Among 9 crystals of space group I-4 that contain oxygen, we look for a density of 3.5 g/cm³ within 0.2 g/cm³, running LDA calculations in GPAW for one candidate at a time.

For every candidate, the mean atomic mass is known in advance. The table lists it.

| candidate | mean atomic mass (u) |
|---|---|
| YTaSi2O8 | 37.83 |
| SiGeO4 | 27.45 |
| Zr2HfGeO8 | 46.80 |
| BPO4 | 17.63 |
| SrTiSnPbO6 | 55.74 |
| Zr2SiGeO8 | 34.26 |
| YTaGe2O8 | 45.26 |
| WMoPb2O8 | 68.52 |
| YTaSiGeO8 | 41.55 |

The search relies on earlier results for crystals of space group I-4 that contain oxygen, in which a higher mean atomic mass mostly comes with a higher density.

1. Our first calculation, for YTaGe2O8, yields a density of 7.3 g/cm³.
2. The result is too high, so we move to a crystal with a lower mean atomic mass: BPO4, with 17.63 u. It gives 2.9 g/cm³.
3. By linear estimate from the last two results, the target lies near a mean atomic mass of 21.40 u. The closest remaining candidate, SiGeO4 at 27.45 u, gives 3.1 g/cm³.
4. The result is too low, so we move to a crystal with a higher mean atomic mass: Zr2SiGeO8, with 34.26 u. It gives 5.8 g/cm³.

With four runs complete, we find no crystal that meets the goal of 3.5 g/cm³. The data and the guiding rule call for a mean atomic mass from 27.45 u to 34.26 u, and no untried candidate lies in that window. The closest we get is 3.1 g/cm³, for SiGeO4.